**Finding the strain along [100] under uniaxial stress at which Hf2GeSnO8 (Immm) reaches a target transverse strain**

At which strain along [100] under uniaxial stress does the transverse strain of Hf2GeSnO8 (Immm) come to −0.361 %, within 0.080 %? This is determined with PBEsol in GPAW 26.7.0. Calculations are available only at -2.4, -1.2, +1.2 and +2.4 %.

The first run, at +2.4 %, gives −0.783 %.

As a crystal that is stretched in one direction usually shrinks across it and the result so far is too low, the search moves to +1.2 %, giving −0.392 %.

This lies within tolerance, so the search stops after two runs.